Target: a density of 2.87 g/cm³, within 0.10 g/cm³. Candidates: 10 crystals of three elements. Method: r2SCAN in GPAW, one crystal per run. Each candidate's mean atomic mass is known beforehand and appears in the table below.

\begin{tabular}{lr}
\hline
candidate & mean atomic mass (u) \\
\hline
AlAgTe2 (I-42d) & 97.51 \\
Au2PdSn (P-6m2) & 154.77 \\
TiAlSi (Fdd2) & 34.31 \\
Li2BrCl (P4/mmm) & 32.31 \\
AgGaS2 (P-4m2) & 60.43 \\
Si3Ge3Sn2 (Pm) & 67.45 \\
CaPbF6 (Fm-3m) & 45.16 \\
Al4CuRh (C2/m) & 45.73 \\
GaAlP2 (P-4m2) & 39.66 \\
Y2WO6 (Cmce) & 50.85 \\
\hline
\end{tabular}

Earlier results for crystals of three elements show that those with a higher mean atomic mass mostly have a higher density. We use this to guide the choice of the next candidate.

The calculation for GaAlP2, our first candidate, returns 3.20 g/cm³. That is above the target, so the next candidate should have a lower mean atomic mass: TiAlSi, whose mean atomic mass is 34.31 u. It gives 3.74 g/cm³. The result for TiAlSi moved away from the target, against the rule of thumb, so mean atomic mass is not all that counts. The search continues. Since the value is too high, the next choice is Li2BrCl, whose mean atomic mass of 32.31 u is lower. It yields 2.85 g/cm³. This is close enough to the target, and the search among the candidates ends here after three runs.